The share of Ga replaced by Al at which Ga3BP3N (Amm2) reaches a target density

We search for the share of Ga replaced by Al that sets the density of Ga3BP3N (Amm2) to 3.203 g/cm³ within 0.080 g/cm³. Each run uses PBEsol in VASP. Calculations are available only at 0, 33.3, 66.7 and 100 %.

We begin with 100 %, which gives 2.677 g/cm³. Starting from the end of the range gives a value that falls short of the target. All remaining settings lie on one side. The next choice is 66.7 %, giving 3.227 g/cm³. The search is complete after two runs, as this result lies within the tolerance.